### Step by step: screening crystals that contain zinc for their mean nearest-neighbour distance

Using PBE in VASP, we calculate the mean nearest-neighbour distance of one candidate at a time, looking among 11 crystals that contain zinc for one that gives 2.66 Å within 0.02 Å. For every candidate, the mean atomic mass is already known. The table lists it.

| candidate | structure | mean atomic mass (u) |
|---|---|---|
| Mg2ZnCuO4 | P4mm | 30.19 |
| MnZnCd2S4 | Cm | 59.17 |
| KZnP | P6_3/mmc | 45.15 |
| MgZn5S6 | Cm | 45.30 |
| Mg2Zn3Te4S | Cm | 78.72 |
| ZnCdCo4O8 | F-43m | 38.68 |
| ZnHg4Se5 | I-4m2 | 126.26 |
| Zn3CdSeS3 | Cm | 60.46 |
| ZnCdHg3Te4Se | Cm | 136.89 |
| MnZn3 | P-6m2 | 62.77 |
| Cu2ZnSnSe4 | I-4 | 78.38 |

A useful pattern from earlier results: among crystals that contain zinc, a higher mean atomic mass mostly comes with a larger mean nearest-neighbour distance. We will use this as a guide.

First up is Mg2Zn3Te4S, for which we obtain 2.58 Å. Too low. The next candidate should have a higher mean atomic mass, so we take ZnHg4Se5, at 126.26 u, and get 2.65 Å. This crystal matches the target closely enough, and the search is complete.